## Matching a wanted minimum direct gap within crystals with the rock-salt structure

The task is to find, among 14 crystals with the rock-salt structure, one with a minimum direct gap of 6.0 eV (within 0.2 eV). Candidates are calculated one by one using PBE0@PBE in GPAW 26.7.0. The geometries used here had been relaxed with PBE first. The mean atomic mass of each candidate is known in advance and listed here.

| candidate | mean atomic mass (u) |
|---|---|
| CaS | 36.1 |
| RbBr | 82.7 |
| CaO | 28.0 |
| NaBr | 51.4 |
| AgBr | 93.9 |
| TlCl | 119.9 |
| NaCl | 29.2 |
| KF | 29.0 |
| TlI | 165.6 |
| MgO | 20.2 |
| SrS | 59.8 |
| TlBr | 142.1 |
| PbS | 119.6 |
| AlN | 20.5 |

For crystals with the rock-salt structure, the mean atomic mass and the minimum direct gap have mostly moved in opposite directions in earlier results. So we pick candidates with that in mind.

1. Candidate one is MgO, which gives 6.9 eV.
2. That is too high, so next is a crystal with a higher mean atomic mass. This is NaBr, at 51.4 u, and it gives 6.0 eV.

This crystal meets the target, and we stop.